The aim was to find, among 11 films with (11-20) faces, one whose ionisation energy is 4.41 eV to within 0.05 eV. I used PBEsol in VASP and calculated one candidate at a time. For each candidate, the band gap is already known from earlier calculations. I collect these values in the following table.

```
candidate,crystal structure,film,band gap (eV)
ScInS2(11-20),–,"7 Å, S at the surface",1.0
SrCdSnH2(11-20),P3m1,7.1 Å,0.7
Cs2PtC2(11-20),P-3m1,11.2 Å,0.9
ScZnInO4(11-20),R3m,8.5 Å,1.9
Zn3SeS2(11-20),R3m,3.9 Å,2.9
Cd2PI(11-20),R3m,8.7 Å,1.4
VInC2(11-20),R3m,6.8 Å,0.2
Sn2SeS(11-20),R-3m,4.1 Å,1.2
Ga4CdSb4S(11-20),R3m,4.3 Å,1.2
Ga3AlAs4(11-20),P3m1,6.0 Å,0.8
GaInP2(11-20),P3m1,10.0 Å,1.3
```

I relied on a trend seen in earlier results for films with (11-20) faces: where the band gap is larger, the ionisation energy is mostly higher as well.

For the first candidate, Sn2SeS(11-20), the ionisation energy is 4.86 eV.

That is too high, so I turned next to a crystal with a smaller band gap: ScInS2(11-20), whose band gap is 1.0 eV. It gives 5.00 eV.

Here the result for ScInS2(11-20) went against the rule of thumb, away from the target. Since the band gap does not settle it, the search continues. Since the result is too high, the next candidate has a smaller band gap. I chose Ga3AlAs4(11-20) (0.8 eV), which gives 5.37 eV.

Against the rule of thumb, Ga3AlAs4(11-20) took the result further from the target. The band gap alone does not decide the outcome, and the search goes on. Since the result is too high, the next candidate has a smaller band gap. I chose VInC2(11-20) (0.2 eV), which gives 4.09 eV.

A straight line through the last two results puts the target at a band gap of about 0.4 eV. Of the remaining candidates, SrCdSnH2(11-20) comes nearest, at 0.7 eV. It gives 4.41 eV.

This crystal is the one I was looking for.